For Ti2CN (R-3m), we search for the strain along [1-100] under uniaxial stress that brings the Fermi velocity to 5.858 ×10⁵ m/s, accepting any result within 0.010 ×10⁵ m/s. All runs use PBEsol in VASP 6.6.1. The crystal structures used here had been relaxed beforehand with PBE. Runs are available at 0, +1.5, +3 and +4.5 % and at no other settings.

A first calculation at +1.5 % returns 5.834 ×10⁵ m/s. The result is too low, but a single run says nothing about which way to go. A second run at +3 % gives 5.790 ×10⁵ m/s. From the last two results, a linear estimate places the target at roughly +0.7 %. The run at 0 %, the nearest available setting, yields 5.903 ×10⁵ m/s. No setting reaches the target of 5.858 ×10⁵ m/s. It lies between the results for the neighbouring settings 0 % and +1.5 %, but neither is within the tolerance. The closest is +1.5 %, with 5.834 ×10⁵ m/s. A straight line between the two results would reach the target at about +1.0 %.